Among 14 crystals that contain chromium, one with a maximum atomic spin moment within 0.1 μB of 3.6 μB is sought. Calculations are performed with PBEsol in VASP for a single candidate at a time. The volume per atom of each candidate is known from earlier calculations and is listed below.

```
candidate      structure  volume per atom (Å³)
ZnCr2Se4          spinel                 20.20
KCrSbAsS7             P1                 24.81
CrMoSb4             P2/m                 22.49
ZnCr4CuO8          I-4m2                 10.00
Cr2FeS4           spinel                 16.30
Ti2Cr2CN3           Cmmm                  8.90
Sr2TiCrO6         P4/mmm                 11.37
Sr2CrGeO6          Fm-3m                 11.03
CsCrI3          P6_3/mmc                 36.92
Mg4Cr4P4Br3Cl       Imm2                 23.79
GdCrGe3         P6_3/mmc                 17.55
CrMoCN              P3m1                  9.05
CrMoC2            P4/mmm                  9.44
Nd2CrFeO6         P4/mmm                 10.81
```

Earlier results for crystals that contain chromium show that those with a larger volume per atom mostly have a larger maximum atomic spin moment. This guides the choice of candidates.

The first candidate is Ti2Cr2CN3, with a calculated maximum atomic spin moment of 1.5 μB. The value is below the target. A larger volume per atom is therefore sought, and CrMoSb4 (22.49 Å³) is calculated next, giving 2.6 μB. According to a linear estimate based on the last two results, the target corresponds to a volume per atom of about 34.84 Å³. CsCrI3, at 36.92 Å³, is the closest candidate remaining and gives 3.6 μB. It is thus the crystal that was sought, and the search ends here.